Which pressure puts the lattice parameter a of NbAlO4 (P2_1/c) where I want it

I want to find the pressure at which the lattice parameter a of NbAlO4 (P2_1/c) reaches 4.8396 Å, within 0.0040 Å, using PW91 calculations in VASP 6.6.1. For this, I am restricted to runs at 0, 3, 6 and 9 GPa.

Starting at 0 GPa, I get 4.8472 Å. The current value is too high, and pressure usually shortens the lattice parameters. That points me to 6 GPa, which came out at 4.8083 Å. I picked 3 GPa, between 0 GPa and 6 GPa, because the target lies between their results. It gives 4.8274 Å. End of search, no setting found. The results for the neighbouring settings 0 GPa and 3 GPa bracket 4.8396 Å, yet both miss the tolerance. Best is 0 GPa, giving 4.8472 Å. By linear interpolation the target would sit near 1.2 GPa.